The question is which of 11 crystals with the cubic perovskite structure has a bulk modulus of 39.6 GPa, within 7.0 GPa. The bulk modulus is calculated with PBE in Quantum ESPRESSO, one candidate at a time. Earlier calculations give the formation energy for every candidate. The table lists them.

```
candidate,formation energy (eV/atom)
CsCaCl3,-2.334
KNbO3,-2.523
BaMoO3,-2.380
GeSnO3,-0.924
AlInO3,-1.797
RbMnF3,-2.574
LaAlO3,-3.274
KTaO3,-2.663
CsPbBr3,-1.399
LaGaO3,-2.579
MgTlH3,0.070
```

Earlier results for crystals with the cubic perovskite structure show a trend. Those with a higher formation energy mostly have a lower bulk modulus. This guides the choice of candidates. The first candidate is GeSnO3. Its bulk modulus comes out as 153.2 GPa. Since the value is too high, MgTlH3 follows. Its formation energy of 0.070 eV/atom is higher. The calculation gives 39.2 GPa. The calculation for MgTlH3 gives 39.2 GPa. The target is met after two runs.